The aim was to find the strain along [001] under uniaxial stress at which the effective electron mass of TiO2 (C2/m) reached 1.93 mₑ, within 0.02 mₑ. This was done with PBE calculations in VASP 6.6.1. Only the settings 0, +1.2, +2.4 and +3.6 % were available for the runs.

A first run was made at +2.4 % and gave 1.80 mₑ.

Too low a value had been obtained, and with only one run the direction was unclear. At +1.2 %, the second run gave 1.94 mₑ.

This was within the tolerance, and the search ended there.